## Determination of the biaxial strain in the (010) plane at which Ba3Ti2SnO9 (Cmmm) attains a prescribed mean nearest-neighbour distance

At which biaxial strain in the (010) plane does the mean nearest-neighbour distance of Ba3Ti2SnO9 (Cmmm) come to 2.153 Å, within 0.001 Å? Calculations with PBEsol, carried out in GPAW, are used to answer this. Only the settings -0.75, 0, +0.75 and +1.5 % are available for the runs.

Starting at −0.75 %, the calculation gives 2.143 Å.

With the value too low, the choice of the next setting follows from physics: stretching a crystal usually moves its atoms apart. The run at +0.75 % gives 2.153 Å.

This result is acceptable within the tolerance, which ends the search.